Finding the strain along the line at right angles to a shortest lattice vector under uniaxial stress that gives Ga3TeS2 (single layer) a chosen band gap

For Ga3TeS2 (single layer), the question is which strain along the line at right angles to a shortest lattice vector under uniaxial stress brings the band gap to 1.42 eV within 0.01 eV. Calculations with PBE in GPAW were used to find out. It should be said that runs could only be carried out at 0, +0.75, +1.5 and +3 %, and no intermediate settings were considered.

The first run, at +1.5 %, gives 1.56 eV.

This is too high, and one run does not show which way to go, so a second run was made at +3 %. It gives 1.43 eV. The result is within the tolerance of the target, so the search finished after two runs.